At which share of Ga replaced by Ge does the distance to the site's neighbours of GaP (zinc blende) reach 2.3965 Å, within 0.0030 Å? We answer this with PBEsol calculations in the unnamed code. Calculations are available only at 0, 6.25, 12.5 and 25 %.

We begin at 6.25 % and obtain 2.3817 Å. A second point is needed, as the value is too low and its trend unknown. At 0 %, it is 2.3549 Å.

The linear estimate is about 9.7 %. Its nearest available setting, 12.5 %, returns 2.3947 Å. This is within tolerance of the target, and no further runs are needed.

The table below lists every run in chronological order.

```
share replaced (%)  mean distance to neighbours (Å)
6.25                                         2.3817
0                                            2.3549
12.5                                         2.3947
```